## Picking one of the crystals that contain gallium by its band gap

We search 14 crystals that contain gallium for a band gap of 0.4 eV. The tolerance is 0.1 eV. Candidates are calculated one at a time with LAK in VASP. The geometries come from an earlier relaxation with PBE. The table gives the known mean atomic mass of each candidate:

```
candidate         mean atomic mass (u)
GaAg3Au3Sb (R3m)                138.25
AlGaO3 (C2/m)                    28.94
GaIn3N4 (P3m1)                   58.78
Ga4PN3 (P-43m)                   43.99
Al2Ga3N5 (I-4m2)                 33.32
AlGaSnO5 (P2/m)                  36.93
Ga2In2AsP3 (R3m)                 67.12
LuAlGa2O6 (Cm)                   43.74
Ga5Sb2PN2 (Cm)                   65.11
BaGaNi2Si (I4mm)                 70.50
Al2Ga2InAs5 (Cm)                 68.28
YScAlGaN4 (P2/m)                 35.82
GaIn3Sb2P2 (R3m)                 89.96
Ga2O3 (C2/m)                     37.49
```

Earlier results for crystals that contain gallium show a trend. Those with a higher mean atomic mass mostly have a smaller band gap. We use this to guide the choice.

We calculate BaGaNi2Si first. Its band gap is 0.0 eV. We are below the target. We pick a crystal with a lower mean atomic mass. That is GaIn3N4, with 58.78 u, and it gives 0.5 eV. This crystal is the one sought. The search took two runs.